At which thickness of a film with (11-20) faces does the minimum direct gap of MgO (P6_3/mmc) come to 3.46 eV, within 0.01 eV? We find out with LAK in VASP. We take the structures as relaxed with PBEsol. The runs exist for 5.2, 7, 8.7 and 10.5 Å, and for no other settings.

The first run, at 10.5 Å, gives 3.60 eV. The first run used a setting at one end of the range and gave a value that is too high. Only settings on one side remain. The next run therefore uses 7 Å, which gives 3.53 eV.

The last step goes the right way but not far enough. We move on to 5.2 Å. It gives 3.46 eV. We are within the tolerance now, and the search stops after three runs.

The table below gives the runs in the sequence they were made.

| thickness (Å) | minimum direct gap (eV) |
|---|---|
| 10.5 | 3.60 |
| 7 | 3.53 |
| 5.2 | 3.46 |